Which of the 14 crystals that contain gallium reaches a band gap of 3.93 eV, within 0.10 eV? To answer this, PBE calculations in CP2K are run for one candidate at a time. The crystal structures had been relaxed with PBEsol before these calculations.

Known in advance, the mean atomic mass of the candidates is shown below.

```
candidate	structure	mean atomic mass (u)
ScGa4Mo2	I4/mmm	73.7
GaInSe2	P4/mmm	85.6
AlGaO3	R3c	28.9
ScGaO3	C2/m	32.5
YSc2Ga2N5	I-4m2	38.8
GaIn5Bi6	P-4m2	158.1
YGa3Pt	I-4m2	98.6
Y2ScGaN4	R-3m	43.6
Al4GaAs5	Cm	55.2
ScTaGa2	Pmm2	91.3
Sc2GaIn2N5	R3m	45.9
YAlGa2N4	P3m1	38.9
MnGa2Cu	P4/mmm	64.5
Ga3InP4	R3m	56.0
```

The choice draws on earlier results for crystals that contain gallium: those with a higher mean atomic mass mostly show a smaller band gap.

For Y2ScGaN4, the first candidate, the band gap comes out as 0.58 eV. With the result too low, ScGaO3 is chosen for its lower mean atomic mass of 32.5 u. It yields 3.50 eV. The last two results, joined by a straight line, point to a mean atomic mass near 30.9 u. Next is AlGaO3, whose mean atomic mass of 28.9 u is closest, and it gives 3.90 eV. This crystal is the one the search was looking for, found after three runs.